We seek the biaxial strain in the (0001) plane at which the band gap of W3MoTe3Se5 (P3m1) comes to 0.230 eV, within 0.005 eV. Each run is a calculation with r2SCAN+rVV10 in VASP. The structures used here come from an earlier relaxation with rev-vdW-DF2. Calculations can be run only at the settings -1.5, -1, -0.5 and 0 %.

A first calculation at 0 % gives 0.177 eV.

The opening run sat at one end of the range of settings. Its value is too low. This leaves only the settings on one side. The search continues with −1 %, which yields 0.273 eV.

A straight line through the last two runs reaches the target at about −0.55 %. The nearest available setting is −0.5 %, and it gives 0.232 eV.

This meets the target of 0.230 eV within the tolerance. The search stops after three runs.